Determination of the pressure at which Cu (fcc) attains a prescribed mean nearest-neighbour distance

The following question is considered: at which pressure is a mean nearest-neighbour distance of 2.5348 Å obtained for Cu (fcc), within 0.0020 Å? It is answered by calculations with PBE in ABINIT 10.8.3. The settings open to calculation are restricted to 0, 1.5, 3 and 6 GPa.

The starting point is 0 GPa, for which 2.5667 Å is found.

The value obtained so far is too high. Since pressure usually brings the atoms closer together, the next run is made at 3 GPa, which gives 2.5498 Å.

A straight line through the last two runs reaches the target at about 5.7 GPa. The nearest available setting is 6 GPa, which gives 2.5341 Å.

With this result the target of 2.5348 Å is reached within the tolerance, and the search is ended.